Calculations with PBEsol in VASP 6.6.1 are used to find at which strain along [0001] under uniaxial stress the maximum zone-centre phonon frequency without LO shift of Al5GaN6 (P3m1) comes to 849.15 cm⁻¹, within 1.00 cm⁻¹. Runs could be performed at -1.2, 0, +1.2 and +2.4 % and at no other settings.

At 0 %, the first run yields 841.77 cm⁻¹. With the result too low and no direction yet known, a second run is made at +2.4 %, giving 822.49 cm⁻¹.

A straight line through the last two runs reaches the target at about −0.9 %. The nearest available setting is −1.2 %, which gives 849.14 cm⁻¹. Since this is within the tolerance of the target value, the search was complete after three runs.